This entry records a search among 11 crystals of four elements for one with a volume per atom of 12.61 Å³, to within 0.60 Å³. Candidates are calculated one after another using WC in SIESTA 5.4.2.

For all candidates, the mean atomic mass is available in advance. The values are as follows.

```
candidate           mean atomic mass (u)
Sr2ZrTiO6 (I4/m)                      41
Cd2GeSnAs4 (I-4)                      89
TiTaRhRu (P4mm)                      108
Al2NiCuRu2 (P4mm)                     63
ZnCd4Te4Se (R3m)                     110
SiGe2SnO8 (P-1)                       35
Al4B4Sb5As3 (P3m1)                    62
SrAu2SnO4 (P-3m1)                     83
GaIn2SbAs2 (Imm2)                     95
Sr3Nb2SnO9 (P-3m1)                    47
CsHfTlF6 (P3m1)                       70
```

Among crystals of four elements, a higher mean atomic mass has in earlier results mostly gone with a larger volume per atom, and the selection is made accordingly.

The search began with Al4B4Sb5As3. Its volume per atom came out as 21.47 Å³. The value lies above the target. The next calculation was for SiGe2SnO8, which has a lower mean atomic mass (35 u), and the result was 9.89 Å³. A linear estimate from the last two results placed the target at a mean atomic mass of about 41 u. The nearest candidate left was Sr2ZrTiO6 (41 u), which gave 12.80 Å³. The result matches the target of 12.61 Å³, so this is the crystal that was looked for. The search took three runs.